**Screening crystals of space group I4mm for a target maximum zone-centre phonon frequency without LO shift**

Goal: find a crystal among 9 crystals of space group I4mm with a maximum zone-centre phonon frequency without LO shift of 861.6 cm⁻¹ ± 20.0 cm⁻¹. Each candidate gets its own r2SCAN run in the unnamed code. The table lists the mean nearest-neighbour distance of each candidate, known from previous calculations.

| candidate | mean nearest-neighbour distance (Å) |
|---|---|
| HfTiPb2O6 | 2.0513 |
| HfTiSn2O6 | 1.9931 |
| LiLaSi3 | 2.6295 |
| LaGa3Rh | 2.6172 |
| BaPb3O4 | 2.3389 |
| SrAuGe3 | 2.7422 |
| SrCuGe3 | 2.6366 |
| Rb2SiI5Br | 2.9087 |
| HfTiGe2O6 | 1.9483 |

Earlier results for crystals of space group I4mm show that those with a larger mean nearest-neighbour distance mostly have a lower maximum zone-centre phonon frequency without LO shift. That guides which candidate to try.

Candidate 1 is HfTiPb2O6, with a maximum zone-centre phonon frequency without LO shift of 816.2 cm⁻¹.

Too low. Going to a smaller mean nearest-neighbour distance, I picked HfTiSn2O6 (1.9931 Å), which gives 830.6 cm⁻¹.

The result is below the target, so the next candidate should have a smaller mean nearest-neighbour distance. HfTiGe2O6 has 1.9483 Å and comes out at 867.0 cm⁻¹.

This result fits, so this crystal is the answer and the search ends.